## Strain along [001] under uniaxial stress as a control parameter for the band gap of Ba2AgSbO6 (I4/m)

It is to be determined at which strain along [001] under uniaxial stress the band gap of Ba2AgSbO6 (I4/m) reaches 0.99 eV, within 0.01 eV. This is answered by calculations with revTPSS in VASP 6.6.1. Prior to these calculations, all structures were relaxed with HSE06. No setting other than -2.4, -1.2, 0, +1.2 and +2.4 % can be used in a run.

The search is started at 0 %, where 1.05 eV is found.

As the value exceeds the target and the direction of change is not yet known, a further run at -2.4 % is carried out. It yields 0.93 eV.

A linear estimate places the target at about -1.2 %. Since -1.2 % is the nearest setting available, the next run is made there, with a result of 0.99 eV.

The search therefore ends, the target of 0.99 eV having been reached within the tolerance after three runs.